# Isotropic strain as a means of setting the band gap of InP (zinc blende)

At which isotropic strain does the band gap of InP (zinc blende) reach 1.4 eV, within 0.1 eV? This was determined by r2SCAN calculations in the unnamed code. The setting may take the values -4.11, -2.32, 0 and +0.69 % and no others.

The search begins at 0 %, where the result is 1.0 eV. A second run at -2.32 % is needed to find the direction, since the value so far is too low. It returns 1.4 eV. This agrees with the target of 1.4 eV within the tolerance, and the search ends after two runs.